### Picking from crystals of four elements by volume per atom

The aim is a crystal with a volume per atom of 14.570 Å³, within 0.500 Å³, chosen from 11 crystals of four elements. Candidates are calculated one by one with PBEsol in VASP.

I already know the mean atomic mass of all candidates. Here it is:

```
candidate	mean atomic mass (u)
MgCdCuO3 (P3m1)	41
Zr2SiGeO8 (Cm)	34
BaCdW2O8 (I-4)	62
SrZr2SnO6 (Pmm2)	48
MgZn2InPt2 (Imm2)	110
MgAu2SnS4 (I-4)	83
Ba2Cu2SbP (P-6m2)	92
K2TaNbS6 (Pm)	54
SiSnSe2S2 (P1)	61
ZnInPTe (R3m)	85
Cs2CdPbBr6 (P4/mmm)	106
```

Among crystals of four elements, a higher mean atomic mass has mostly gone with a larger volume per atom in earlier results, so I let that steer the search. To begin, I calculate MgCdCuO3 and obtain a volume per atom of 12.987 Å³. Too low, then. I move to SrZr2SnO6, whose mean atomic mass is higher at 48 u, and get 14.238 Å³. This is near enough to 14.570 Å³, and I take this crystal as the one sought.